Which of 12 crystals that contain platinum has a volume per atom of 14.099 Å³, within 0.100 Å³? Calculations with MEAM in LAMMPS are run for one candidate at a time. The table below lists the candidates together with their mean atomic mass, which is already known.

```
candidate  structure  mean atomic mass (u)
Ni5Pt           C2/m                    81
Ni3Pt           Pmmm                    93
CuPt3           Pmmm                   162
NiPt         WC type                   127
CoPt          P4/mmm                   127
Ni6Pt           C2/m                    78
Ni2Pt           Cmmm                   104
Ni3Pt           R-3m                    93
Cu2Pt           Immm                   107
Pt2Mo           Immm                   162
NiPt3           C2/c                   161
CoPt       CsCl type                   127
```

For crystals that contain platinum, those with a higher mean atomic mass have mostly shown a larger volume per atom in earlier results. The choice of the next candidate follows this pattern.

First, Ni5Pt is examined. Its volume per atom is 11.738 Å³.

The target lies above this value. The next crystal should have a higher mean atomic mass, and NiPt3, at 161 u, is chosen. Its result is 14.113 Å³.

This crystal meets the target of 14.099 Å³ within the tolerance. Two runs were needed in total.